**Finding a target bulk modulus among crystals that contain indium**

This part of the data set asks which of 11 crystals that contain indium has a bulk modulus of 43 GPa, within 5 GPa. The bulk modulus is calculated for one candidate at a time with PET-OMat-S in UPET.

The following table collects the volume per atom of the candidates, as found in earlier calculations.

```
candidate    structure  volume per atom (Å³)
In2Te5            I4/m                  36.9
Li4InH4           I4/m                  10.6
Ta4AlInC2        P-6m2                  15.2
Zn2In2Se3S      P4/mmm                  21.9
YInN2            P-3m1                  13.9
AlIn3SbAsP2       Pmm2                  28.0
AlGaInTe2S2         Pm                  28.2
AlIn3Au2          Cmmm                  23.1
Al3GaIn2N6          Cm                  12.4
BaSrIn4Bi4       P-3m1                  38.6
InCu2Ag3         P-6m2                  17.0
```

Among crystals that contain indium, earlier results suggest that the bulk modulus mostly falls as the volume per atom rises. The search uses this to choose the next candidate.

Ta4AlInC2 is calculated first, with a result of 178 GPa. Too high, so the next choice is In2Te5, whose volume per atom is larger (36.9 Å³). The result is 15 GPa. The last result is too low, so a crystal with a smaller volume per atom is next: AlIn3SbAsP2, whose volume per atom is 28.0 Å³. It gives 53 GPa. Drawing a straight line through the last two points gives a volume per atom of roughly 30.3 Å³ for the target, and the nearest remaining candidate, AlGaInTe2S2 (28.2 Å³), yields 23 GPa. This search did not find a matching crystal in four runs. Its results, read together with the search rule, place the wanted volume per atom between 28.0 Å³ and 28.2 Å³. No untried candidate has a volume per atom within those bounds. The closest value obtained was 53 GPa, for AlIn3SbAsP2.